Searching films that contain lead for a given surface energy

This search looks for a crystal with a surface energy of 0.31 J/m², within 0.01 J/m², among 11 films that contain lead. The surface energy is calculated with SevenNet-l3i5 in SevenNet 0.13.0, one candidate at a time.

Each candidate has a mean nearest-neighbour distance from earlier calculations. These values are collected in the following table.

```json
[
  {"candidate": "Sn4PbSe5(110)", "crystal structure": "I4/mmm", "film": "6.0 Å", "mean nearest-neighbour distance (Å)": 2.7467},
  {"candidate": "Pb5Se4S(100)", "crystal structure": "Immm", "film": "8.7 Å", "mean nearest-neighbour distance (Å)": 2.8396},
  {"candidate": "PbS(110)", "crystal structure": "rock salt", "film": "8.3 Å", "mean nearest-neighbour distance (Å)": 2.7531},
  {"candidate": "CdPtPb(100)", "crystal structure": "P4/nmm", "film": "9.5 Å", "mean nearest-neighbour distance (Å)": 2.7846},
  {"candidate": "Ba2PbO4(001)", "crystal structure": "I4/mmm", "film": "6.6 Å", "mean nearest-neighbour distance (Å)": 2.3876},
  {"candidate": "Pb2ClOF(110)", "crystal structure": "Cmme", "film": "8.0 Å", "mean nearest-neighbour distance (Å)": 2.4084},
  {"candidate": "K2PbPCl(100)", "crystal structure": "Cmmm", "film": "9.8 Å", "mean nearest-neighbour distance (Å)": 3.0384},
  {"candidate": "Pb7Se2S5(110)", "crystal structure": "C2/m", "film": "8.2 Å", "mean nearest-neighbour distance (Å)": 2.7602},
  {"candidate": "PbBi(110)", "crystal structure": "P4/mmm", "film": "4.9 Å", "mean nearest-neighbour distance (Å)": 3.2633},
  {"candidate": "CaPbO2(100)", "crystal structure": "Pmma", "film": "7.4 Å", "mean nearest-neighbour distance (Å)": 2.2709},
  {"candidate": "Pb2SeS(100)", "crystal structure": "P4/nmm", "film": "6.4 Å", "mean nearest-neighbour distance (Å)": 2.7283}
]
```

Earlier results cover films that contain lead. They show that a larger mean nearest-neighbour distance mostly comes with a lower surface energy. The workflow uses this to pick candidates.

The first candidate is Sn4PbSe5(110). Its surface energy comes out as 0.08 J/m². The value is too low. CaPbO2(100) is calculated next, because its mean nearest-neighbour distance of 2.2709 Å is smaller. The result is 0.32 J/m². Its result matches the target of 0.31 J/m² within the tolerance. This crystal is the one sought.